# Finding the biaxial strain in the (001) plane that gives Ge2SiN4 (I-42d) the density we want

So, for Ge2SiN4 (I-42d): which biaxial strain in the (001) plane brings its density to 4.914 g/cm³, to within 0.009 g/cm³? We'll work it out with MACE-MPA-0, using MACE. The runs are limited to -2, -1, 0, +1 and +2 %, with nothing in between.

At +1 %, the result is 4.869 g/cm³. We know that stretching a crystal usually lowers its density. With the current value too low, the sensible next step is -1 %, and that gives 4.960 g/cm³. From a straight line through the last two runs, the target should be around 0.0 %. We run at 0 %, the nearest available setting, and get 4.915 g/cm³. That lands inside the tolerance around the target of 4.914 g/cm³, so we stop.